The share of Ge replaced by Al at which Hf2Ge (I4/mcm) attains a given density of states near the Fermi level

The question is at which share of Ge replaced by Al the density of states near the Fermi level of Hf2Ge (I4/mcm) reaches 0.414 states/eV per atom, within 0.030 states/eV per atom. Calculations with TPSS in VASP provide the answer. The crystal structures used in these calculations had previously been relaxed with PBEsol. Only the settings 0, 25, 50, 75 and 100 % can be examined, as the runs are restricted to these values.

The value obtained at 75 %, the starting point, is 0.824 states/eV per atom.

The value is too high, but the direction of the required change is not yet known. A calculation at 50 % gives 0.668 states/eV per atom.

The straight line connecting the two latest results crosses the target at about 9 %, and the nearest available choice, 0 %, gives 0.394 states/eV per atom.

This is close enough to the target of 0.414 states/eV per atom, and the search ended after three runs.